The search concerns 12 crystals that contain nitrogen. The aim is to find one with a band gap of 2.1 eV ± 0.2 eV, calculating the candidates one at a time with GLLB-SC in GPAW 26.7.0. Prior to the calculations, each structure was relaxed using PBEsol. The mean atomic mass of each candidate is already known and is listed below.

<table>
<tr><th>candidate</th><th>mean atomic mass (u)</th></tr>
<tr><td>TaInN2O (C2/m)</td><td>67.96</td></tr>
<tr><td>GaInN2 (Pmc2_1)</td><td>53.14</td></tr>
<tr><td>GeCN2O (P2_1)</td><td>25.73</td></tr>
<tr><td>BaSrBrN (P2/m)</td><td>79.72</td></tr>
<tr><td>Si3Ge2SnN8 (Pm)</td><td>32.88</td></tr>
<tr><td>Al7InN8 (Cmmm)</td><td>25.98</td></tr>
<tr><td>MgGeN2 (I-42d)</td><td>31.24</td></tr>
<tr><td>Zr2SiGe3N8 (Cm)</td><td>38.61</td></tr>
<tr><td>YSc5InN7 (Cm)</td><td>37.61</td></tr>
<tr><td>Mg2NF (I4_1/amd)</td><td>20.40</td></tr>
<tr><td>BaSrIN (R3m)</td><td>91.46</td></tr>
<tr><td>Si2CN4 (Aea2)</td><td>17.74</td></tr>
</table>

Earlier results for crystals that contain nitrogen show that those with a higher mean atomic mass mostly have a smaller band gap. This guides the choice.

1. Starting with MgGeN2, the result is 4.5 eV.
2. The value lies above the target. Next comes TaInN2O, which has a higher mean atomic mass, namely 67.96 u, and gives 2.0 eV.

The search is complete. This crystal is the one that was looked for.